For 8 crystals with the antifluorite structure that contain silicon, the minimum optical phonon frequency is computed one by one with PBEsol using VASP, until a value of 264 cm⁻¹ within 5 cm⁻¹ is found.

The candidates are listed below together with their known mean atomic mass.

\begin{tabular}{lr}
\hline
candidate & mean atomic mass (u) \\
\hline
Ni2Si & 48.49 \\
Pt2Si & 139.41 \\
Pd2Si & 80.31 \\
In2Si & 85.91 \\
Co2Si & 48.65 \\
Sr2Si & 67.78 \\
Mg2Si & 25.56 \\
Ca2Si & 36.08 \\
\hline
\end{tabular}

Among crystals with the antifluorite structure that contain silicon, those with a higher mean atomic mass have mostly been found to have a lower minimum optical phonon frequency. The choice is guided accordingly. The first candidate is Ni2Si, and its minimum optical phonon frequency comes out as 248 cm⁻¹. Since the result is too low, a lower mean atomic mass is required. The candidate Ca2Si (36.08 u) gives 193 cm⁻¹. With Ca2Si, the distance to the target increases, so the mean atomic mass cannot be the only relevant quantity. The search is carried on. Since the result is too low, a lower mean atomic mass is required. The candidate Mg2Si (25.56 u) gives 261 cm⁻¹. The target, 264 cm⁻¹, is met by this crystal, which is therefore the one sought.